We sought the biaxial strain in the (001) plane at which the static permittivity of YScSi2O7 (C2) reaches 10.5, within 0.1. The static permittivity was calculated with PBEsol in the unnamed code. Only 0, +1.2, +2.4 and +3.6 % are available as settings for the runs.

We started at 0 %. This gives 10.2. The result of the first run was too low. That run used a setting at the end of the range, so only one side was left to search. With +2.4 %, the value was 10.9. A straight line through the last two runs reaches the target at about +1.0 %. The nearest available setting is +1.2 %, which gives 10.5. The result is close enough to 10.5, so no further runs were needed.